## Screening crystals of space group I4/mmm that contain gold by maximum zone-centre phonon frequency without LO shift

The aim is to find, among 11 crystals of space group I4/mmm that contain gold, a crystal whose maximum zone-centre phonon frequency without LO shift is 170 cm⁻¹ within 5 cm⁻¹. We calculate one candidate after another, using PBEsol in VASP 6.6.1.

The following table summarises what earlier calculations tell us about the mean nearest-neighbour distance of each candidate.

```
candidate  mean nearest-neighbour distance (Å)
GaAu2                                   2.7627
YAu2                                    2.9742
ScAu2                                   2.8503
SrAu2Si2                                2.6409
InCuAu2                                 2.8248
Zn2Au                                   2.6972
BaAu2S2                                 2.7880
Au2Sn                                   2.8177
HfAu2                                   2.8702
CuAu2                                   2.6606
Mn2Au                                   2.6616
```

Previous results for crystals of space group I4/mmm that contain gold point to a simple trend, in which those with a larger mean nearest-neighbour distance mostly have a lower maximum zone-centre phonon frequency without LO shift. The choice of candidates follows this trend.

Starting with SrAu2Si2, we get 387 cm⁻¹. The result is above the target, so we pick a crystal with a larger mean nearest-neighbour distance. YAu2, at 2.9742 Å, gives 173 cm⁻¹. With 173 cm⁻¹, YAu2 meets the target of 170 cm⁻¹, and the search ends after two runs.